### Minimum direct gap of SrCeO3 (P3m1) as a function of biaxial strain in the (0001) plane

Goal of this search: a minimum direct gap of 1.79 eV for SrCeO3 (P3m1), with a tolerance of 0.01 eV. The setting varied is biaxial strain in the (0001) plane. Calculations use PBE in VASP. We may pick from 0, +0.8, +1.6 and +2.4 %. No other setting can be run.

We start at 0 %. The result is 1.91 eV. The first run used the setting at one end of the range. Its result was too high. Only settings on one side remain, so +0.8 % comes next. It gives 1.87 eV. By a straight line through the last two points, the target lies at about +2.40 %. The run at +2.4 %, the nearest setting, gives 1.79 eV. The result matches 1.79 eV within the tolerance. We stop here.

For reference, every run is listed below in sequence.

```
strain (%)  minimum direct gap (eV)
0                              1.91
0.8                            1.87
2.4                            1.79
```